Which of 14 point defects in crystals that contain selenium comes to a change in volume per atom of -0.48 %, within 0.10 %? Calculations with PET-MAD-S 1.6 in UPET, made one candidate at a time, answer this.

For each candidate, the distance to the site's neighbours was already available from earlier calculations. These values are as follows.

\begin{tabular}{lrrr}
\hline
candidate & crystal structure & defect & mean distance to neighbours (Å) \\
\hline
AlCuSeS & R3m & 14.3\% Pt & 2.4036 \\
Ag2HgSnSe2S2 & C2 & 12.5\% Au & 2.7535 \\
Cu2SeBr & R3m & 25\% Cl & 2.3935 \\
ThGeSe & I4/mmm & Bi-doped, cell of 30 atoms & 3.0986 \\
GeSn2Te2Se & Cm & 25\% I & 3.2300 \\
BiAsSe & Pnma & Sn-doped, cell of 24 atoms & 2.8234 \\
Cd3Hg2SeS4 & R3m & 25\% In & 2.5485 \\
CdSe & wurtzite & 5.56\% Sb & 2.7224 \\
ZnHg2Te2Se & I-4m2 & 10\% P & 2.4036 \\
MgSe & rock salt & As-doped, cell of 32 atoms & 2.6722 \\
Zn5Te3Se2 & R3m & In-doped, cell of 30 atoms & 2.7761 \\
Cu3Se2 & P-42\_1m & Zn-doped, cell of 30 atoms & 2.5757 \\
Cd3HgSe2S2 & Pmm2 & P-doped, cell of 32 atoms & 2.4661 \\
PdSeS & Pca2\_1 & Te-doped, cell of 24 atoms & 2.5277 \\
\hline
\end{tabular}

In earlier results for point defects in crystals that contain selenium, those with a larger distance to the site's neighbours mostly had a larger change in volume per atom. I relied on this when choosing the next candidate.

I began with ZnHg2Te2Se with 10% P, which gave -2.45 %. With the result too low, a larger distance to the site's neighbours was called for, and Ag2HgSnSe2S2 with 12.5% Au (2.7535 Å) came next, giving -0.42 %. Its value matches the target of -0.48 % within the tolerance, so this is the crystal I was looking for.